Calculations with PBEsol in VASP 6.6.1 are used to find the pressure at which the minimum optical phonon frequency of Sc2PBr (P4/mmm) equals 123 cm⁻¹ within 2 cm⁻¹. The choice is limited to 0, 4, 8 and 12 GPa, since calculations are possible at these settings and at no others.

At 0 GPa, the first calculation gives 78 cm⁻¹. The search began at the limit of the available settings, and the result there was too low. With only one direction left open, the next run took 4 GPa and returned 97 cm⁻¹. A straight line through the last two runs reaches the target at about 9.5 GPa. The nearest available setting, 8 GPa, gives 112 cm⁻¹. The last two runs, joined by a straight line, point to about 10.9 GPa. At 12 GPa, the nearest available setting, the result is 124 cm⁻¹. This is within the tolerance. The search is complete after four runs.